Searching crystals that contain niobium for a wanted volume per atom

Which of 11 crystals that contain niobium has a volume per atom of 16.4 Å³, within 0.2 Å³? To find out, we run HISS calculations in the unnamed code, one candidate per run. Here is the mean atomic mass of each candidate, which is already known:

<table>
<tr><th>candidate</th><th>structure</th><th>mean atomic mass (u)</th></tr>
<tr><td>KLiNb2O6</td><td>R3</td><td>33</td></tr>
<tr><td>NbRh3</td><td>Cu3Au type</td><td>100</td></tr>
<tr><td>Nb2Co3Mo</td><td>R-3m</td><td>76</td></tr>
<tr><td>Nb3B2</td><td>P4/mbm</td><td>60</td></tr>
<tr><td>NbTe</td><td>NiAs type</td><td>110</td></tr>
<tr><td>NbSi2</td><td>Fddd</td><td>50</td></tr>
<tr><td>Nb6CoRh</td><td>Pm-3</td><td>90</td></tr>
<tr><td>ZrNb2CN2</td><td>I4/mmm</td><td>53</td></tr>
<tr><td>LiNbO2</td><td>P6_3/mmc</td><td>33</td></tr>
<tr><td>HfNb5B4</td><td>P4/m</td><td>69</td></tr>
<tr><td>ScNbO4</td><td>P2/c</td><td>34</td></tr>
</table>

Earlier results for crystals that contain niobium show that those with a higher mean atomic mass mostly have a larger volume per atom, so we use that to choose.

We start with NbTe, whose volume per atom comes out as 20.9 Å³.

The value is too high. A crystal with a lower mean atomic mass is taken next, HfNb5B4 (69 u), and gives 12.8 Å³.

Taking a straight line through the last two results, the target lands at a mean atomic mass near 87 u, so we try Nb6CoRh, at 90 u, and get 16.3 Å³.

So the search is over, since this crystal is the one being looked for.